This search concerns TiCoGe (P-62m) and its mean nearest-neighbour distance. The target is 2.4256 Å, with a tolerance of 0.0020 Å. The setting to vary is the thickness of a film with (10-10) faces, and the runs use SevenNet-0 in SevenNet. The only settings that can be computed are 5.3, 10.5, 15.8 and 21.1 Å.

The search starts at 15.8 Å. The result is 2.4517 Å. The value so far is too high. The direction of change is not yet known. A run at 21.1 Å is made to find it. It gives 2.4547 Å. That step led away from the target. The next setting, 10.5 Å, lies on the other side. It yields 2.4501 Å. The change was in the right direction. It was too small. A run further on, at 5.3 Å, gives 2.4243 Å. The result lies within the tolerance. The search took four runs in total.